**In search of the right share of Si replaced by V: the density of states near the Fermi level of ZrRuSi (P-62m)**

At which share of Si replaced by V does the density of states near the Fermi level of ZrRuSi (P-62m) reach 0.95 states/eV per atom, within 0.03 states/eV per atom? Calculations with PBE in GPAW are used to answer this question. Within this study, a crystal can be computed at 0, 33.3, 66.7 and 100 % only.

The search begins at 0 %, where the result is 0.48 states/eV per atom. With the extreme setting of the first run giving too low a result, every remaining candidate lay on a single side of it. Of these, 33.3 % was tried next, and the calculation returned 0.64 states/eV per atom. A linear estimate from the two most recent results points to roughly 98 %. The closest setting that can be used is 100 %, and it yields 1.04 states/eV per atom. The target lies between the results at 33.3 % and 100 %, so the next run is at 66.7 %, between the two. It gives 0.95 states/eV per atom. That is close enough to the target of 0.95 states/eV per atom, so the search stops after four runs.